A search of crystals that contain scandium for a given minimum direct gap

Among 10 crystals that contain scandium, one with a minimum direct gap of 3.70 eV, within 0.08 eV, is sought. Calculations use PBE in VASP, one candidate per run.

The table lists the formation energy of every candidate, taken from earlier calculations.

```
candidate,formation energy (eV/atom)
RbScZnN2 (P-4m2),-0.6002
ScAl2Ga3N6 (Cm),-0.9361
MgSc4ZnO8 (F-43m),-3.1050
Sc2CdS4 (I-4),-1.3354
Sc2AlGaInN5 (Cm),-0.8608
Y3ScO6 (R3),-3.5431
RbCaScN2 (P-4m2),-0.6028
LaSc2AlO6 (R32),-3.1959
LaLu2ScO6 (P3m1),-3.4624
CsScTeSe (Fmmm),-1.3079
```

The choice is guided by earlier results for crystals that contain scandium: where the formation energy is higher, the minimum direct gap is mostly smaller. Candidate one, RbScZnN2, yields 1.86 eV. To raise the value, LaSc2AlO6 (formation energy -3.1959 eV/atom, so lower) is tried: 3.66 eV. That meets the target within the tolerance. This crystal is the one sought, and the search ends here.